This section seeks the strain along [001] under uniaxial stress for which Li3PSe2S2 (Fmm2) attains a minimum direct gap of 1.706 eV, allowing a deviation of 0.009 eV. The minimum direct gap is calculated with PBEsol using GPAW 26.7.0. The crystal structures used in these calculations had previously been relaxed with PBE. Runs were possible at -4.5, -3, -1.5 and 0 % only, and the discussion below is confined to these settings.

The first calculation, at -3 %, gives 1.652 eV. The value lies below the target. To establish the direction of the dependence, the calculation is repeated at -4.5 %, where the result is 1.587 eV. A straight line through the last two results reaches the target at about -1.8 %. The nearest available setting is -1.5 %, which gives 1.711 eV. The result agrees with the target of 1.706 eV to within the tolerance, so no further runs are required.